**Finding the pressure that gives In2TeSe (P4/mmm) a target mean nearest-neighbour distance**

The goal is the pressure that brings the mean nearest-neighbour distance of In2TeSe (P4/mmm) to 3.14 Å, within 0.01 Å. We calculate with r2SCAN in GPAW. A run is possible at 0, 1.5, 3 and 6 GPa, and at no setting in between or beyond.

The first run, at 1.5 GPa, gives 3.16 Å. So far the result is too high. Because pressure usually brings the atoms closer together, the next run uses 3 GPa and obtains 3.14 Å. The result is close enough to the target, and no further run is needed.